# Finding a crystal with the wanted work function among films with (11-20) faces that contain selenium

Which of 17 films with (11-20) faces that contain selenium has a work function of 4.845 eV, within 0.050 eV? We calculate the work function one candidate at a time with PBE in GPAW 26.7.0. We start from the mean nearest-neighbour distance of each candidate, which earlier calculations provide. These values appear in the table below.

```json
[
  {"candidate": "Sc2Te2Se(11-20)", "crystal structure": "P-6m2", "film": "6.5 Å", "mean nearest-neighbour distance (Å)": 2.713},
  {"candidate": "Fe2TeSe(11-20)", "crystal structure": "P-6m2", "film": "8.0 Å", "mean nearest-neighbour distance (Å)": 2.532},
  {"candidate": "FeCuSe2(11-20)", "crystal structure": "P3m1", "film": "5.9 Å", "mean nearest-neighbour distance (Å)": 2.340},
  {"candidate": "Sn2SeS(11-20)", "crystal structure": "R-3m", "film": "6.3 Å", "mean nearest-neighbour distance (Å)": 2.809},
  {"candidate": "SnPbSe2(11-20)", "crystal structure": "R-3m", "film": "6.5 Å", "mean nearest-neighbour distance (Å)": 2.938},
  {"candidate": "ZnCuSeS(11-20)", "crystal structure": "P3m1", "film": "5.7 Å", "mean nearest-neighbour distance (Å)": 2.288},
  {"candidate": "NaCr2CuSe4(11-20)", "crystal structure": "–", "film": "8 Å, Cu at the surface", "mean nearest-neighbour distance (Å)": 2.422},
  {"candidate": "Mg2GeSe3(11-20)", "crystal structure": "P-3m1", "film": "5.9 Å", "mean nearest-neighbour distance (Å)": 2.694},
  {"candidate": "CrAgSe2(11-20)", "crystal structure": "R3m", "film": "7.5 Å", "mean nearest-neighbour distance (Å)": 2.478},
  {"candidate": "Pb3SeS2(11-20)", "crystal structure": "P-3m1", "film": "6.4 Å", "mean nearest-neighbour distance (Å)": 2.849},
  {"candidate": "FeSe(11-20)", "crystal structure": "NiAs type", "film": "3.8 Å", "mean nearest-neighbour distance (Å)": 2.518},
  {"candidate": "SnSe2(11-20)", "crystal structure": "P6_222", "film": "10.0 Å", "mean nearest-neighbour distance (Å)": 2.552},
  {"candidate": "NaCrSe2(11-20)", "crystal structure": "R-3m", "film": "3.8 Å", "mean nearest-neighbour distance (Å)": 2.542},
  {"candidate": "Pb2TeSe(11-20)", "crystal structure": "R-3m", "film": "6.8 Å", "mean nearest-neighbour distance (Å)": 3.072},
  {"candidate": "Cd2SeS(11-20)", "crystal structure": "R-3m", "film": "6.0 Å", "mean nearest-neighbour distance (Å)": 2.727},
  {"candidate": "PtTeSe(11-20)", "crystal structure": "P3m1", "film": "7.9 Å", "mean nearest-neighbour distance (Å)": 2.539},
  {"candidate": "LiCrSeS(11-20)", "crystal structure": "R3m", "film": "5.4 Å", "mean nearest-neighbour distance (Å)": 2.380}
]
```

Earlier results for films with (11-20) faces that contain selenium show that those with a larger mean nearest-neighbour distance mostly have a smaller work function. We use this to guide the choice.

We start with Pb3SeS2(11-20), which gives 4.274 eV. Too low, so we pick NaCrSe2(11-20), with a smaller mean nearest-neighbour distance of 2.542 Å, and get 4.064 eV. The result for NaCrSe2(11-20) moves away from the target, against the rule of thumb, so the mean nearest-neighbour distance does not decide everything. We need a higher result, so we take FeCuSe2(11-20), with a smaller mean nearest-neighbour distance of 2.340 Å. The calculation gives 5.305 eV. A straight line through the last two results puts the target at a mean nearest-neighbour distance of about 2.415 Å. Of the crystals left, NaCr2CuSe4(11-20) comes nearest, with 2.422 Å. It gives 4.999 eV. From the last two points, a straight line gave about 2.463 Å for the mean nearest-neighbour distance at the target. CrAgSe2(11-20), with 2.478 Å, was nearest among those left and gave 4.834 eV. This crystal matches the target of 4.845 eV, and the search ends.